At what pressure does CaMgF4 (Cmc2_1) arrive at a volume per atom of 12.05 Å³, give or take 0.10 Å³? The search below answers this with PET-OMat-S+D3(BJ) calculations in UPET 0.3.1. Runs are available at 0, 4, 8 and 16 GPa and at no other settings.

To begin with, a run at 8 GPa gives 11.48 Å³.

It is known that pressure lowers the volume per atom. Since the value found so far is too low, the search shifts accordingly to 0 GPa, where the result is 12.63 Å³.

Fitting a straight line to the last two points puts the target near 4.0 GPa. At 4 GPa, the nearest setting available, the result is 11.99 Å³.

That falls inside the tolerance, which brings the search to a close.